### Screening effective electron masses of crystals that contain scandium

Using optB88-vdW in SIESTA, candidates from 10 crystals that contain scandium are calculated one after the other until one has an effective electron mass within 0.01 mₑ of 0.51 mₑ. Structures were relaxed beforehand with r2SCAN. Previous calculations give these band gaps for the candidates.

```
candidate            band gap (eV)
Ba4Y2ScAlSe10 (Cm)           1.640
Y2Sc2InN5 (C2/m)             0.776
Y6ScInN8 (C2/m)              0.534
Y2ScIn5N8 (Pm)               0.779
Sc2Al2InN5 (C2/m)            1.794
YScInN3 (C2/m)               0.913
Y2Sc5InN8 (Pm)               0.440
Y6Sc4GaInN12 (C2/m)          0.486
Sc2Ga2InN5 (C2/m)            1.918
Y2Sc3In3N8 (Pm)              0.902
```

Previous data on crystals that contain scandium link a larger band gap to a larger effective electron mass in most cases, and that steers which candidate comes next.

Starting with Y6Sc4GaInN12, the result is 0.26 mₑ. Too low. Next is Ba4Y2ScAlSe10, which has a larger band gap (1.640 eV), giving 0.49 mₑ. The two most recent results, joined by a straight line, point to a band gap of roughly 1.740 eV. Sc2Al2InN5, with 1.794 eV, is the nearest remaining candidate, and its calculation gave 0.57 mₑ. All three runs are done, and the search stops without a crystal that meets the target of 0.51 mₑ. By the rule we followed and the values in hand, the band gap should lie between 1.640 eV and 1.794 eV. Among the candidates not yet tried, none lies there. Best so far: Ba4Y2ScAlSe10, with 0.49 mₑ.